The aim is to find the pressure that brings the volume per atom of ZrHf2Pb3O9 (P4/mmm) to 13.408 Å³, with a tolerance of 0.030 Å³. Runs were done with LDA in VASP. The available settings are limited to 0, 2.5, 5 and 10 GPa.

At 0 GPa, a value of 13.681 Å³ is obtained. The value so far is too high. Since pressure lowers the volume per atom, the next run uses 5 GPa, which gives 13.346 Å³. The target is bracketed by 0 GPa and 5 GPa. At 2.5 GPa, which lies between them, 13.507 Å³ is obtained. Between the adjacent settings 2.5 GPa and 5 GPa, the result passes through the target of 13.408 Å³, but both values miss it by more than the tolerance. The best available setting is therefore 5 GPa, with 13.346 Å³. A linear estimate puts the crossing at about 4.0 GPa.